### Screening crystals that contain sulfur by formation energy

Which of the 12 crystals that contain sulfur has a formation energy of -0.99 eV/atom, within 0.04 eV/atom, is found by calculating candidates in turn with PBE in GPAW.

The following table lists the mean atomic mass of the candidates, which is known beforehand.

```
candidate   structure  mean atomic mass (u)
Mg4CdTe4S        Imm2                 75.21
Na4SnS4       P-42_1c                 37.66
AgSbS2            R3m                 73.44
Cd3Se2S        Cmc2_1                 87.87
Pb6Te3Se2S         C2                151.33
Ni3Pb2S2         R-3m                 93.51
In2TeS         Pmn2_1                 97.32
WSO6           P4/mmm                 38.99
Re3P2S3         P-62m                 89.59
CaY2SnS6        P-6m2                 52.90
Hf3P2S3         P-62m                 86.70
RbMg2AsS        I-4m2                 48.21
```

The choice is guided by earlier results for crystals that contain sulfur: in these, a higher mean atomic mass mostly comes with a higher formation energy.

For AgSbS2, the first candidate, the calculated formation energy is -0.14 eV/atom.

Since the value exceeds the target, we move to a lower mean atomic mass and take Na4SnS4, whose mean atomic mass is 37.66 u. The result is -0.98 eV/atom.

The tolerance is met, and the search ends with this crystal.